# Finding the right biaxial strain in the (001) plane for a target mean nearest-neighbour distance in ZrTiPb2O6 (Pmm2)

My question here is simple: what biaxial strain in the (001) plane brings the mean nearest-neighbour distance of ZrTiPb2O6 (Pmm2) to 2.0522 Å, give or take 0.0020 Å? To find out, I ran PBE calculations in Quantum ESPRESSO 7.5. Only the following settings could be computed: 0, +1.2, +2.4 and +3.6 %.

At 0 %, the result is 2.0397 Å.

So far the value was too low. It is well established that stretching a crystal usually moves its atoms apart, so the next setting to try was +1.2 %, and it gave 2.0474 Å.

Drawing a straight line through the last two results, I expect the target near +1.9 %. I ran the closest available setting, +2.4 %, and got 2.0550 Å.

The search finishes without a match. The target of 2.0522 Å falls between the results for the neighbouring settings +1.2 % and +2.4 %, yet both miss it by more than the tolerance. I would pick +2.4 %, at 2.0550 Å, as the closest, and a straight line between the two results crosses the target at roughly +2.0 %.